The question here is which of 11 crystals that contain germanium has a transverse speed of sound of 1.440 km/s, within 0.100 km/s, where the transverse speed of sound is calculated with MACE-MPA-0 in MACE one candidate at a time.

From previous calculations we already know the volume per atom of each candidate. These values are listed here.

```
candidate,structure,volume per atom (Å³)
Al3GaGeSb2Te,Cm,28.59
GeS,R3m,21.01
SiGe2SnO8,Pm,9.97
CuGeAsSe,R3m,22.43
Co4SiGe3,R3,11.96
Be2GeSnAs4,I-4,21.47
YTlGe,Cmcm,24.76
Fe6Ge2C,P-62m,10.97
Ti3GeO8,C2/m,10.44
GePb3C2,P3m1,22.65
Zr6HfGeO16,C2,11.59
```

Among crystals that contain germanium, a larger volume per atom has mostly gone together with a lower transverse speed of sound in earlier results. We use this to choose the next candidate.

The search begins with Co4SiGe3, at 3.288 km/s. That is too high, so a crystal with a larger volume per atom is next: GePb3C2, whose volume per atom is 22.65 Å³. It gives 1.369 km/s. This crystal therefore fulfils the search, which ends after two runs.